This entry determines the uniaxial strain along z at which the pressure of AlN (zinc blende) reaches 6.2 GPa, within 0.4 GPa, using PBEsol calculations in the unnamed code. Calculations are available only at the following settings: -3, -2.5, -2, -1, -0.5, +0.5, +1, +1.5 and +2 %.

The search begins at -2 %, with a result of 4.2 GPa. It is known that stretching a crystal lowers the pressure in it. With the current value too low, the next run uses -2.5 % and yields 5.3 GPa.

On a straight line through the previous two results the target falls at about -2.91 %. Running at -3 %, the nearest setting, gives 6.4 GPa. The search is complete after three runs, since the result lies within the tolerance.